## Finding the share of Br replaced by Cl that gives CsScBr3 (cubic perovskite) a target mean nearest-neighbour distance

We look for the share of Br replaced by Cl at which CsScBr3 (cubic perovskite) has a mean nearest-neighbour distance of 2.7775 Å, within 0.0080 Å, and run PET-MAD-S 1.6 calculations in UPET to find it. For this question, the data set offers runs at 0, 33.3, 66.7 and 100 % and nowhere else.

We start at 0 % and obtain 2.9413 Å. A value that is too high at the outermost setting leaves only one direction open. The search therefore tries 33.3 % next and obtains 2.8598 Å. A straight line through the last two runs reaches the target at about 67 %. The nearest available setting is 66.7 %, which gives 2.8127 Å. The last two runs, joined by a straight line, point to about 92 %. The closest available setting, 100 %, gives 2.7781 Å. With this result inside the tolerance, the search is complete.